At which biaxial strain in the (0001) plane does the mean nearest-neighbour distance of Si9Ge2C (P3m1) reach 2.2493 Å, within 0.0010 Å? This is answered with PBEsol calculations in VASP 6.6.1. The calculations are limited to -0.8, 0, +0.8 and +1.6 %, and no other settings are possible.

Run 1 is at +0.8 %. It gives 2.2587 Å.

So far the result is too high. From physics we know that stretching a crystal usually moves its atoms apart. Following that, the next run is at 0 %, which gives 2.2492 Å.

Since this lies within the tolerance, the setting is accepted and the search ends.